We look for the strain along [0001] under uniaxial stress that brings the band gap of Si3N4 (P6_3/m) to 5.17 eV, allowing a tolerance of 0.03 eV. The calculations use HSE06@PBE in GPAW 26.7.0. The crystal structures had been relaxed beforehand with a different method, PBE. Calculations are available only at 0, +0.8, +1.6 and +2.4 %, so the answer has to be one of these settings.

At 0 %, the starting point, the result is 5.72 eV. Too high at the outermost setting: the remaining candidates all lie on one side. Moving to +0.8 %, we obtain 5.54 eV. From a straight line through the two latest points, the target should lie at roughly +2.44 %. A run at +2.4 %, the nearest setting to this, yields 5.18 eV. The result is therefore acceptable and no further runs are needed.